**Biaxial strain in its plane needed for a given density of states near the Fermi level in CoTe2 (single layer)**

Calculations with PBE, run in VASP 6.6.1, were used to find the biaxial strain in its plane that brings the density of states near the Fermi level of CoTe2 (single layer) to 0.721 states/eV per atom, allowing a deviation of 0.010 states/eV per atom. For this question the available runs cover -1, 0, +1 and +2 % only.

The first run, at 0 %, gives 0.653 states/eV per atom. Since the result is too low and one run cannot indicate the direction, -1 % is tried next, with the result 0.601 states/eV per atom.

Taking a straight line through the previous two runs, the target falls at about +1.3 %, and the closest setting that can be used, +1 %, produces 0.727 states/eV per atom. With this the result falls inside the tolerance, so no further runs are needed.

The runs described above are listed in the table below in the order in which they were made.

```
strain (%)  DOS within 0.2 eV of the Fermi level (states/eV per atom)
0                                                               0.653
-1                                                              0.601
1                                                               0.727
```